The biaxial strain in the (001) plane at which C (diamond) has a maximum zone-centre phonon frequency without LO shift of 1560 cm⁻¹ (tolerance 8 cm⁻¹) is determined from a series of AIREBO calculations with LAMMPS. Calculations are available only at -1.5, 0, +1.5 and +3 %.

An initial calculation at 0 % gives 1628 cm⁻¹. This is too high. The direction of the dependence is not yet known, so a second run is made at +1.5 %. It gives 1604 cm⁻¹. A straight line through the last two results puts the target near +4.2 %. At +3 %, the nearest setting available, the value is 1561 cm⁻¹. This meets the target within the tolerance. No further runs were made.